Search of films that contain nitrogen for a wanted ionisation energy

Among 11 films that contain nitrogen, one with an ionisation energy of 3.7 eV, within 0.1 eV, was to be found. Candidates were calculated one at a time with r2SCAN+D3(BJ) in the unnamed code.

The table below gives the mean nearest-neighbour distance for each candidate, as obtained in earlier calculations.

\begin{tabular}{lrrr}
\hline
candidate & crystal structure & film & mean nearest-neighbour distance (Å) \\
\hline
ScN(001) & rock salt & 6.8 Å & 2.1946 \\
SiGeSnN4(100) & P2\_1/m & 14.2 Å & 1.7953 \\
ScAl2InN4(11-20) & P3m1 & 5.0 Å & 1.9124 \\
Si2N2O(010) & – & 8 Å, N at the surface & 1.6406 \\
Si6Sb2N4O3(010) & – & 8 Å, Sb at the surface & 1.7486 \\
Si3N4(0001) & P6\_3/m & 7.3 Å & 1.6706 \\
AlGa2N3(110) & – & 10 Å, Al at the surface & 1.8723 \\
GaN(110) & – & 10 Å, Ga at the surface & 1.9008 \\
ZnCN2(110) & I-42d & 9.3 Å & 1.3923 \\
Si6P2N4O3(010) & – & 8 Å, P at the surface & 1.6984 \\
GaAlN2(100) & P-4m2 & 4.7 Å & 1.8402 \\
\hline
\end{tabular}

For films that contain nitrogen, a larger mean nearest-neighbour distance has been found in earlier results to go mostly with a lower ionisation energy. The choice was guided by this.

The search was started with Si3N4(0001), which gave 5.9 eV. Too high a result was obtained, and the next candidate, ScN(001), was picked for its larger mean nearest-neighbour distance of 2.1946 Å. Its result is 3.6 eV. The tolerance is met, so this is the crystal that was being looked for.